### Searching among crystals that contain oxygen for a crystal with a chosen effective electron mass

Target for this search: an effective electron mass of 0.471 mₑ, within 0.020 mₑ, among 16 crystals that contain oxygen. Candidates are calculated in turn with LMBJ in VASP. These results rest on structures relaxed earlier with r2SCAN.

Listed here is band gap for the candidates, as found in earlier calculations.

```
candidate           band gap (eV)
Si2SnPbO8 (Cmmm)             2.58
Zn2AlAgS2O2 (Fmm2)           1.62
HfSi2SnO8 (Cmmm)             4.67
BaHfP2O8 (P-3m1)             6.51
SrMgTi2O6 (Fm-3m)            3.04
Zn3CdO4 (R-3m)               2.23
Si2GeSnO8 (Cmmm)             4.46
CaZn3O4 (R-3m)               3.64
Zn2AlAgO4 (I-42m)            2.01
Zr3HfO8 (R-3m)               4.72
Zn2AlAgSO3 (Cm)              2.13
SrCd2O3 (Immm)               1.76
SrZn2O3 (Immm)               3.17
BaHfAs2O8 (P-3m1)            5.93
Zn2AlAgS3O (Cm)              2.44
BaHfSb2O8 (P-3m1)            4.65
```

Guiding the choice is a rule from earlier results for crystals that contain oxygen: a larger band gap mostly comes with a larger effective electron mass.

1. The search begins with Si2SnPbO8, which gives 0.315 mₑ.
2. The value lies below the target. A candidate with a larger band gap is needed. CaZn3O4, at 3.64 eV, gives 0.383 mₑ.
3. Next, Zr3HfO8 is chosen, since its band gap of 4.72 eV lies nearest to the 5.01 eV given by a straight line through the last two results. It gives 1.302 mₑ.
4. Since the result is above the target, Si2GeSnO8 is chosen next for its smaller band gap of 4.46 eV. Its result is 0.370 mₑ.
5. Too low. Next is HfSi2SnO8, whose band gap of 4.67 eV is larger, with a result of 0.463 mₑ.

With this result the crystal that was looked for has been found.